**Finding the biaxial strain in the (001) plane that gives GaAlP2 (P-4m2) the wanted in-plane stress**

Our question is this: which biaxial strain in the (001) plane brings the in-plane stress of GaAlP2 (P-4m2) to -3.1 GPa, to within 0.3 GPa? To find out, we run calculations with r2SCAN in VASP. Only the settings -2, -1, +1 and +2 % can be used for the runs, so we have to pick from this list.

At +1 %, the first calculation gives 1.4 GPa. The current result is too high. We can use what we know, namely that more stretching needs more tensile stress, to pick -1 % as the next setting. It gives -1.5 GPa. With a straight line through the two latest results, we expect the target near -2.1 %. The nearest setting we have is -2 %, and there we get -3.1 GPa. Good, that lies within the tolerance of the target value. The search ends here.

The runs described so far are gathered in the table below, from first to last.

| strain (%) | in-plane stress (GPa) |
|---|---|
| 1 | 1.4 |
| -1 | -1.5 |
| -2 | -3.1 |